**Single layers: search for a set ionisation energy**

Which of 11 single layers had an ionisation energy of 5.35 eV, to within 0.09 eV, was determined by calculating one candidate at a time with r2SCAN in VASP. The crystal structures had been relaxed beforehand with r2SCAN+rVV10. Values of the band gap, taken from earlier calculations, were available for all candidates and are listed below.

\begin{tabular}{lr}
\hline
candidate & band gap (eV) \\
\hline
GeSnSb4Te8 & 0.621 \\
PdS2 & 1.422 \\
TiGeO3 & 1.964 \\
GeBi2Te4 & 1.193 \\
Tl2O & 1.186 \\
CrCl3 & 2.532 \\
SnTe & 0.946 \\
WS2 & 1.965 \\
CrClO & 1.550 \\
Sc2CCl2 & 1.180 \\
NiH2O2 & 1.847 \\
\hline
\end{tabular}

Earlier results for single layers had shown that those with a larger band gap mostly had a higher ionisation energy. This guided the choice of candidates. The first candidate, TiGeO3, gave an ionisation energy of 6.06 eV. The value lay above the target. CrClO, with a smaller band gap of 1.550 eV, was calculated next and gave 6.47 eV. CrClO did not follow the expected trend. Its result lay further from the target, showing that more than the band gap mattered, and the search continued from there. A result that high called for a smaller band gap. The next candidate, SnTe, with a band gap of 0.946 eV, gave 4.19 eV. From the last two results, a straight line gave a band gap of roughly 1.253 eV for the target. GeBi2Te4, with 1.193 eV, was nearest among those left and gave 5.33 eV. With this result, the crystal that had been sought was found after four runs.